# Searching crystals of space group Pm that contain germanium for a chosen volume per atom

Among 10 crystals of space group Pm that contain germanium, one was sought with a volume per atom of 14.8 Å³, within 0.2 Å³. The PBE calculations, run in VASP, took one candidate at a time.

Before the search, the mean atomic mass was on hand for all candidates:

\begin{tabular}{lr}
\hline
candidate & mean atomic mass (u) \\
\hline
Co2Ni3Pd3Ge8 & 74.64 \\
TiNiW2Ge8 & 87.94 \\
Si2GeN4 & 26.40 \\
CoPt7GeSn3 & 154.44 \\
Mn4CoNi3Ge4 & 62.11 \\
Si4GeSn2C5 & 40.20 \\
Si2GeSn2CN8 & 35.02 \\
Cu2AgGe & 76.90 \\
Ge5SnN8 & 42.42 \\
HfNi3Si3Ge & 63.93 \\
\hline
\end{tabular}

Among crystals of space group Pm that contain germanium, a higher mean atomic mass had mostly gone together with a larger volume per atom in earlier results. The search made use of this. The calculation for Si2GeSn2CN8, the first candidate, gave 12.1 Å³. The result fell short, so a crystal with a higher mean atomic mass came next. Cu2AgGe, at 76.90 u, gave 14.7 Å³. With that result, the search had found its crystal after two runs.